For Li2HfF6 (P-31m), the pressure giving a lattice parameter c of 4.5695 Å (within 0.0060 Å) is determined by a series of PBEsol runs in Quantum ESPRESSO. Calculations are available for 0, 3, 6 and 9 GPa only.

Starting at 0 GPa, a value of 4.6182 Å is obtained.

The result is too high, and pressure usually shortens the lattice parameters. The next setting is therefore 3 GPa, for which 4.5729 Å is obtained. This is within the tolerance, and the search is ended.